The question was at which biaxial strain in the (001) plane the minimum direct gap of Al2CuAgSe4 (I-4) reached 0.950 eV, within 0.006 eV. I answered it with calculations using PBEsol in VASP. The set of settings open to calculation was -2, -1, 0, +1 and +2 %, and nothing else.

The starting point was +2 %, and the run there gave 0.862 eV. The result from the first run, made at an end setting, was too low. Because no setting existed past that end, the search could only continue in one direction, and 0 % gave 0.920 eV.

A linear estimate from the previous two points gave about -1.0 %. I ran the nearest available setting, -1 %, which gave 0.954 eV. With that run inside the tolerance, the search was complete after three runs.